# Looking through crystals that contain oxygen for a given bulk modulus

The question is which of 13 crystals that contain oxygen has a bulk modulus of 161.59 GPa, within 5.00 GPa. The bulk modulus is calculated for one candidate at a time with MACE-MPA-0 in MACE 0.3.16. For each candidate, the table below lists the volume per atom from earlier calculations.

| candidate | structure | volume per atom (Å³) |
|---|---|---|
| LaTi2CuO6 | P4/mmm | 11.910 |
| ScTaNO | P-6m2 | 10.804 |
| ZrSiGeSnO8 | P-1 | 10.757 |
| SiSn3O8 | Immm | 11.379 |
| CdSiH2O4 | Pm | 8.617 |
| Sc2GeO5 | C2/c | 13.034 |
| CeAsO4 | I4_1/a | 13.272 |
| Mg2SiH2O5 | Imm2 | 12.040 |
| Be3CoO4 | Amm2 | 8.486 |
| CaHfMoO6 | P312 | 13.830 |
| CuSn5O6 | Cm | 19.843 |
| GeTeO4 | Cmmm | 12.258 |
| AlIn3Cd2O8 | R-3m | 13.489 |

Earlier results for crystals that contain oxygen show that those with a larger volume per atom mostly have a lower bulk modulus. This guides the choice of the next candidate.

I start with ScTaNO, which gives 263.73 GPa. That is too high, so the next candidate should have a larger volume per atom: AlIn3Cd2O8, with 13.489 Å³. It gives 132.77 GPa. A straight line through the last two results puts the target at a volume per atom of about 12.898 Å³. Of those left, Sc2GeO5 comes nearest (13.034 Å³). It gives 137.29 GPa. Since the value is too low, a smaller volume per atom is needed. LaTi2CuO6 has 11.910 Å³ and gives 203.09 GPa. A linear estimate from the last two results gives a volume per atom of about 12.619 Å³. The closest remaining candidate is GeTeO4 (12.258 Å³). Its result is 163.65 GPa. So this is the crystal that fits the target of 161.59 GPa. The search ends after five runs.